The aim is to find the biaxial strain in the (0001) plane at which the strain normal to the plane of ZrHf2Nb2N5 (R-3m) reaches 1.67 %, within 0.20 %. This is determined by calculations with PBE in VASP 6.6.1. Results may be obtained at -2, -1, +1 and +2 %, but not at intermediate or other settings.

A first calculation at -1 % gives a value of 0.91 %. At this stage the result was too low. It is known that a crystal that is stretched in a plane usually gets thinner across it. Accordingly, the search moved to -2 %, where the calculated value was 1.80 %. As this is within the tolerance of the target value, no further runs were made. The search required two runs.